## Finding the pressure that gives SrSiO3 (cubic perovskite) a wanted minimum direct gap

The task is to find the pressure at which the minimum direct gap of SrSiO3 (cubic perovskite) reaches 5.807 eV, within 0.050 eV. We answer it with HSE06 calculations in VASP. Calculations are available only at 0, 5, 10 and 15 GPa, so the answer has to be chosen from among these settings.

At 15 GPa, the first run gives a value of 6.385 eV.

We started at one end of the available settings, and the value there is too high. Only the settings on the opposite side can help, so the next run uses 5 GPa and yields 5.787 eV. Since this lies within the tolerance of the target value, we stop here, having made two runs in total.